Using VASP with PBE, the search determines the biaxial strain in the (001) plane at which the density of AlFe (CsCl type) equals 5.84 g/cm³, within a tolerance of 0.01 g/cm³. Calculations are limited to a fixed set of settings, namely -0.8, 0, +0.8 and +1.6 %.

A first calculation at 0 % yields 5.79 g/cm³. The value obtained so far is too low. Because stretching a crystal usually lowers its density, the search moves to -0.8 %, which gives 5.84 g/cm³. With this, the target of 5.84 g/cm³ is met within the tolerance, and no further runs are needed.